The task is to find, among 9 films that contain antimony, one with a surface energy of 0.35 J/m², give or take 0.05 J/m². Candidates are calculated one by one with PET-OMat-S in UPET 0.3.1.

Previous calculations supply the mean nearest-neighbour distance of all the candidates, gathered in the table below.

| candidate | crystal structure | film | mean nearest-neighbour distance (Å) |
|---|---|---|---|
| AuSn2Sb2(100) | Aea2 | 9.9 Å | 2.78 |
| Ge2BiSbTe5(010) | Cm | 12.3 Å | 2.84 |
| Al3GaSb3As(11-20) | R3m | 8.6 Å | 2.60 |
| GaBSb2(11-20) | R3m | 6.0 Å | 2.26 |
| VFeSb(110) | half-Heusler | 4.0 Å | 2.33 |
| B3SbAs2(010) | Imm2 | 10.5 Å | 2.10 |
| GaAlSb2(010) | Cm | 8.4 Å | 2.77 |
| Al3SbAs2(010) | Imm2 | 6.2 Å | 2.51 |
| OsSbSe(001) | P2_1/c | 11.8 Å | 2.49 |

Among films that contain antimony, a larger mean nearest-neighbour distance has usually gone together with a lower surface energy. That pattern steers the search. For Al3SbAs2(010), the first crystal calculated, the surface energy is 0.72 J/m². Too high, so we turn to a larger mean nearest-neighbour distance, choosing Al3GaSb3As(11-20) (2.60 Å), which gives 0.51 J/m². To bring the value down, the next choice has a larger mean nearest-neighbour distance: GaAlSb2(010), at 2.77 Å, giving 0.33 J/m². With that result, the search has found its crystal, after three runs.